### Finding among crystals that contain tellurium a crystal with a target density

Out of 16 crystals that contain tellurium, the aim was to find one with a density of 6.08 g/cm³, allowing 0.10 g/cm³. Candidates were calculated one after another with PBEsol in VASP.

For every candidate, the mean atomic mass had been known beforehand. The table below gave it.

| candidate | mean atomic mass (u) |
|---|---|
| SnTe2 (CdI2 type) | 125 |
| KLiHgTe2 (I-4m2) | 100 |
| SrLi2Ta2Te7 (I4/mmm) | 113 |
| In4GeBi2Te (I-42m) | 135 |
| Re3WTe4S4 (R3m) | 115 |
| KLiCu2Te2 (P-3m1) | 71 |
| K3NaTe2O6 (P-3) | 41 |
| MgGeTe3 (Pm) | 96 |
| ZrTe2 (C2/m) | 115 |
| GaInTeSe (Ima2) | 98 |
| Zn5HgTe6 (P3m1) | 108 |
| BiAs3Te3 (Cm) | 117 |
| MgZn2Cd2Te5 (Imm2) | 102 |
| SnTe (P6_3/mmc) | 123 |
| MgAg2GeTe4 (Ama2) | 103 |
| Hg6Te3SeS2 (P31m) | 144 |

The choice was guided by earlier results for crystals that contain tellurium: among them, a higher mean atomic mass mostly came with a higher density.

The search started with BiAs3Te3. Its density was 7.14 g/cm³.

Being too high, the result led to the choice of MgGeTe3, a crystal with a lower mean atomic mass of 96 u, which yielded 5.53 g/cm³.

Drawing a straight line through the last two results, we estimated that the target lay at a mean atomic mass of about 103 u. The closest remaining candidate was MgAg2GeTe4 (103 u), which gave 5.50 g/cm³.

The calculation for MgAg2GeTe4 moved the result away from the target. The rule of thumb had not held here, so mean atomic mass could not be the whole story, and we went on. Since the value was below the target, the search moved to a higher mean atomic mass with Re3WTe4S4, at 115 u, which gave 9.04 g/cm³.

Since the last result was too high, a candidate with a lower mean atomic mass was taken. For Zn5HgTe6 (108 u), 6.17 g/cm³ was obtained.

With the value inside the tolerance around the target of 6.08 g/cm³, this crystal was the answer, found after five runs.